I want to find the strain along [100] under uniaxial stress at which Li2TiF6 (P4_2/mnm) has a volume per atom of 11.270 Å³, within 0.004 Å³. For this I use PBE in CP2K. For this question I work with the settings -1.5, -1, -0.5 and 0 % only, because those are the ones at which a run can be done.

My first calculation is at 0 %. It gives 11.334 Å³.

The value so far is too high. Since stretching a crystal usually gives it more volume, I move to −0.5 %, which gives 11.296 Å³.

Drawing a straight line through the last two results, I expect the target near −0.84 %. I take the closest available setting, −1 %, and get 11.271 Å³.

That meets the target 11.270 Å³ within the tolerance, and I stop.

All the runs I went through are set out below in the order in which they were done.

| strain (%) | volume per atom (Å³) |
|---|---|
| 0 | 11.334 |
| −0.5 | 11.296 |
| −1 | 11.271 |